# Searching crystals of space group Imm2 for a wanted Young's modulus

The question is which of 12 crystals of space group Imm2 has a Young's modulus of 145.2 GPa, within 6.0 GPa. It is answered by calculating the Young's modulus of the candidates one by one, with MACE-MPA-0 in MACE 0.3.16.

Earlier calculations have provided the volume per atom of all candidates. They are collected in the following table.

| candidate | volume per atom (Å³) |
|---|---|
| Ga2In3SbAs4 | 28.576 |
| YTiFe2Co2 | 14.351 |
| CoNi2Si3Ge3 | 14.470 |
| Mg3Te2Se | 31.587 |
| Ge5Sn3C2 | 21.342 |
| Al3CoNi | 13.184 |
| BeCd2O3 | 12.820 |
| CaRu2PbO6 | 12.345 |
| Ga3In2As5 | 26.106 |
| AlGa2In2N5 | 12.958 |
| HfPtSe2S2 | 22.944 |
| Co2NiCu | 11.176 |

In earlier results for crystals of space group Imm2, crystals with a larger volume per atom mostly showed a lower Young's modulus. Candidates are therefore picked with this trend in mind. The first candidate is Ga2In3SbAs4, for which a Young's modulus of 58.8 GPa is obtained. This result is too low, so a crystal with a smaller volume per atom is chosen next: CoNi2Si3Ge3, whose volume per atom is 14.470 Å³. It gives 118.0 GPa. A smaller volume per atom should bring the value up, so Co2NiCu is chosen, with 11.176 Å³. Its result is 203.9 GPa. If a straight line is drawn through the last two results, the target is expected at a volume per atom of about 13.427 Å³. The closest candidate left is Al3CoNi (13.184 Å³), for which 141.9 GPa is obtained. This result lies within the tolerance, and the search among the crystals is stopped here after four runs.